This problem asks for the biaxial strain in the (001) plane that brings the band gap of Y3In5N8 (Cmm2) to 1.030 eV, within 0.020 eV. Each run is an LDA calculation in Quantum ESPRESSO 7.5. Calculations can be carried out only at the following settings: -2.4, -1.2, 0, +1.2 and +2.4 %.

A first run is made at -2.4 %. It gives 1.359 eV. The first run, at the extreme setting, gave a value that was too high, which leaves only one direction open. The run at -1.2 % comes next and yields 1.299 eV.

The result moved toward the target without reaching it, so 0 %, further on, is tried next. The result is 1.168 eV. Drawing a straight line through the last two points puts the target near +1.3 %. The next run is therefore made at +1.2 %, the nearest available setting, and gives 1.021 eV. The target is thus met within the tolerance, and the search concludes after four runs.